### A screen of crystals of four elements for a chosen elastic constant C13

We screened 14 crystals of four elements for an elastic constant C13 of 75 GPa, within 4 GPa, by calculating one candidate at a time with PBE in VASP 6.6.1.

Earlier calculations had provided the formation energy for every candidate, as summarised in the following table.

| candidate | formation energy (eV/atom) |
|---|---|
| NaCaLaI6 (P312) | −1.600 |
| RbMgScN2 (P-4m2) | −0.796 |
| Be3HgTe2S2 (R3m) | −0.373 |
| Al3AsPN (P3m1) | −0.493 |
| CdHgSeS (P3m1) | −0.375 |
| HfTiPb2O6 (P4mm) | −2.456 |
| MgZnCdS3 (P3m1) | −0.930 |
| LaYGa2O6 (P4/mmm) | −2.522 |
| BaCaSn2O6 (P4/mmm) | −2.148 |
| SrIn2SbP (P6_3mc) | −0.505 |
| Ba2ZrTaO6 (P4/mmm) | −3.070 |
| TaSi2BiO8 (I-4m2) | −2.360 |
| Ga4SbAsP2 (R3m) | −0.278 |
| BaCd2AsP (P4mm) | −0.505 |

The selection relied on a trend observed earlier for crystals of four elements: where the formation energy was higher, the elastic constant C13 was mostly lower.

1. The search started with Ba2ZrTaO6 and obtained 85 GPa.
2. Since the value exceeded the target, the next candidate was chosen with a higher formation energy. The calculation for LaYGa2O6 (−2.522 eV/atom) yielded 111 GPa.
3. The value for LaYGa2O6 did not follow the rule of thumb and lay further from the target. The formation energy alone thus did not decide the outcome, and the search proceeded. Since the value exceeded the target, the next candidate was chosen with a higher formation energy. The calculation for NaCaLaI6 (−1.600 eV/atom) yielded 13 GPa.
4. Drawing a straight line through the last two results gave an estimated formation energy of about −2.183 eV/atom. The closest remaining candidate was BaCaSn2O6, with −2.148 eV/atom, which gave 75 GPa.

The search among crystals ended here, as this candidate matched the target within the tolerance.